### Control of the band gap of ZrHfSe3S (P3m1) by biaxial strain in the (0001) plane

At which biaxial strain in the (0001) plane does the band gap of ZrHfSe3S (P3m1) reach 0.305 eV, within 0.020 eV? We answer this with r2SCAN calculations in VASP. Geometries come from an earlier relaxation with PBE+D3(BJ). The accessible settings are restricted to -1.5, -0.75, 0, +0.75 and +1.5 %.

At 0 %, the result is 0.546 eV. The result lies above the target. To find the direction, we calculate at +0.75 % and obtain 0.642 eV. The last two results, joined by a straight line, meet the target near -1.88 %. At -1.5 %, the closest available setting, the value is 0.292 eV. This satisfies the tolerance, and the search is complete after three runs.